One candidate at a time, the volume per atom of 10 crystals of space group I-4m2 is calculated with SevenNet-l3i5 in SevenNet until one lies within 0.600 Å³ of 12.645 Å³. The following table gives the mean atomic mass of each candidate, which is already known.

| candidate | mean atomic mass (u) |
|---|---|
| Si3GeSn2 | 65.7 |
| Si3Ge5Sn2 | 68.5 |
| YTaO4 | 55.6 |
| Sc2GeTe4 | 96.1 |
| CoNi2Ru3Si3 | 62.6 |
| HfVNiSi2 | 68.9 |
| Ti2Al3N3O4 | 23.6 |
| CoSbO4 | 40.8 |
| Zr2HfNbN4 | 63.7 |
| AgSbTeSe | 109.1 |

Guiding the choice is a trend seen in earlier results for crystals of space group I-4m2, where a higher mean atomic mass mostly goes with a larger volume per atom.

For Si3GeSn2, the first candidate, the volume per atom comes out as 25.848 Å³.

Too high. Next comes Ti2Al3N3O4, whose mean atomic mass is lower, at 23.6 u, and its result is 11.088 Å³.

The value lies below the target, so the search turns to a higher mean atomic mass and takes CoSbO4, at 40.8 u. This gives 12.397 Å³.

Here the search stops, since this crystal meets the target within the tolerance.